Here's the question. We have 15 crystals of two elements. Which one has a mean nearest-neighbour distance of 2.7964 Å, within 0.0300 Å? We calculate the mean nearest-neighbour distance with PBEsol in VASP, one candidate at a time.

What we know going in is the mean atomic mass of every candidate:

```
candidate   structure  mean atomic mass (u)
ZrO2           rutile                  41.1
Ta2Mo       CdI2 type                 152.6
TiAg          WC type                  77.9
RbF         rock salt                  52.2
TiCd           P4/nmm                  80.1
CoCu5           P-3m1                  62.8
SnN         rock salt                  66.4
NiRu           P4/mmm                  79.9
GdCd        CsCl type                 134.8
Mg2Ge           P-62m                  40.4
Co3Ni2           C2/m                  58.8
Hf3Be        P6_3/mmc                 136.1
ScIn3      Cu3Au type                  97.4
VPt              Pmma                 123.0
CdTe           P6_222                 120.0
```

We look at earlier results for crystals of two elements. Those with a higher mean atomic mass mostly show a larger mean nearest-neighbour distance. So we choose with that in mind.

The first run is CdTe, and it gives 2.8375 Å. Above target. Next is ScIn3, whose mean atomic mass is lower, at 97.4 u. We get 3.1509 Å. The result for ScIn3 moved away from the target. That goes against the rule of thumb. So the mean atomic mass isn't all that counts. We keep going. To bring the value down, the next candidate has a lower mean atomic mass: RbF (52.2 u). It returns 2.8046 Å. This crystal fits. The search ends here.